Among 11 crystals of space group R-3m that contain chlorine, one is sought with a volume per atom of 22.290 Å³, within 0.500 Å³. Since each volume per atom must be calculated with rev-vdW-DF2 in VASP, the candidates are taken one by one. The candidates and their known mean atomic mass are as follows.

```
candidate    mean atomic mass (u)
MnCl2                          42
N2ClO                          20
YCl                            62
MgCl2                          32
CdMoCl6                        53
FeCl2                          42
Hf2CdGeCl12                    60
CdCl2                          61
CdPtCl6                        65
PdCl2                          59
HgCl2                          90
```

The choice is guided by earlier results for crystals of space group R-3m that contain chlorine, which show that those with a higher mean atomic mass mostly have a larger volume per atom.

We begin with N2ClO, which gives 13.175 Å³.

The value is below the target, which points to a higher mean atomic mass. Accordingly, CdMoCl6 (mean atomic mass 53 u) is calculated and gives 31.767 Å³.

A straight line through the last two results puts the target at a mean atomic mass of about 36 u. Of the remaining candidates, MgCl2 comes nearest (32 u), and it gives 22.149 Å³.

The result falls within the tolerance, and the search among the crystals stops here after three runs.